### Selecting from crystals of space group Imm2 that contain antimony by transverse speed of sound

The question is which of 10 crystals of space group Imm2 that contain antimony has a transverse speed of sound of 2.032 km/s. A tolerance of 0.050 km/s is allowed. Each candidate is calculated one at a time with PBEsol in VASP. The volume per atom of every candidate is known from earlier calculations. It is shown below.

```
candidate	volume per atom (Å³)
Al3Sb2P	26.01
In2BSbAs2	24.27
GaIn2Sb3	32.52
Al4BSb5	26.80
Al5SbAs2P2	23.05
In3SbAsP	29.27
Ga5SbAs2P2	22.70
B5SbAs2P2	13.55
Ga2InSbAs2	26.31
BaSrCa2Sb2O	28.95
```

The choice rests on earlier results for crystals of space group Imm2 that contain antimony. There, a larger volume per atom mostly comes with a lower transverse speed of sound.

1. We start with BaSrCa2Sb2O. The result is 2.316 km/s.
2. The result lies above the target. So we move to a larger volume per atom. In3SbAsP, with 29.27 Å³, gives 2.144 km/s.
3. The value is too high. We choose GaIn2Sb3, whose volume per atom is larger, at 32.52 Å³. It returns 2.014 km/s.

This crystal meets the target of 2.032 km/s. The search stops here.